Which of 12 crystals of space group P-6m2 has a density of 9.37 g/cm³, within 0.40 g/cm³? The density is calculated for one candidate at a time, with PET-OMat-S in UPET 0.3.1. The mean atomic mass is known for all candidates. It is listed below.

| candidate | mean atomic mass (u) |
|---|---|
| Co3Au3Sn2 | 125.6 |
| ZrCo6Si2Sn4 | 75.1 |
| ScAlSi | 33.3 |
| LiLa2ZnIn2 | 96.6 |
| Ru3Si2 | 71.9 |
| NiCu6Pt | 79.4 |
| Sc7V | 45.7 |
| Hf7V | 162.5 |
| Ca3SiTe | 55.2 |
| AlGa3 | 59.0 |
| Al2Ni7Sn2 | 63.8 |
| Ti6AlSiC4 | 32.5 |

Earlier results for crystals of space group P-6m2 show a trend. Those with a higher mean atomic mass mostly have a higher density. We use this to guide the choice.

We start with NiCu6Pt, which gives 10.76 g/cm³.

The result is above the target. The next choice is AlGa3, with a lower mean atomic mass of 59.0 u. It gives 5.29 g/cm³.

By a linear estimate, the target needs a mean atomic mass of about 74.2 u. Among the remaining crystals, ZrCo6Si2Sn4 is closest at 75.1 u. Its result is 8.40 g/cm³.

The search is complete, and it found nothing. Following the search rule, the wanted crystal should have a mean atomic mass from 75.1 u to 79.4 u. Not one of the untried candidates lies in this span. Over three runs, the closest value was 8.40 g/cm³, for ZrCo6Si2Sn4.